PBEsol+D3(BJ) calculations in VASP are run on 10 crystals of three elements, one at a time, until one shows a transverse speed of sound of 2.154 km/s within 0.060 km/s.

From earlier calculations, the candidates have the following volumes per atom:

```json
[
  {"candidate": "Sr3BiP", "structure": "Pm-3m", "volume per atom (Å³)": 35.459},
  {"candidate": "Al4SbAs3", "structure": "P-43m", "volume per atom (Å³)": 23.767},
  {"candidate": "ZnCd3Se4", "structure": "P-43m", "volume per atom (Å³)": 25.846},
  {"candidate": "Sr3BiAs", "structure": "Pm-3m", "volume per atom (Å³)": 37.318},
  {"candidate": "ZnCd3S4", "structure": "P-43m", "volume per atom (Å³)": 22.645},
  {"candidate": "Al4As3P", "structure": "P-43m", "volume per atom (Å³)": 21.702},
  {"candidate": "ZnBeS2", "structure": "P-4m2", "volume per atom (Å³)": 16.164},
  {"candidate": "InCuSe2", "structure": "P-4m2", "volume per atom (Å³)": 23.374},
  {"candidate": "Sr3BiN", "structure": "Pm-3m", "volume per atom (Å³)": 26.663},
  {"candidate": "Al4As3P", "structure": "Amm2", "volume per atom (Å³)": 21.709}
]
```

In earlier results on crystals of three elements, the transverse speed of sound was mostly lower for those with a larger volume per atom. This trend guides the choice.

For Sr3BiP, the first candidate, the calculated transverse speed of sound is 2.318 km/s. To bring the value down, the next choice has a larger volume per atom: Sr3BiAs, with 37.318 Å³, giving 2.152 km/s. This crystal is the match, and the search concludes.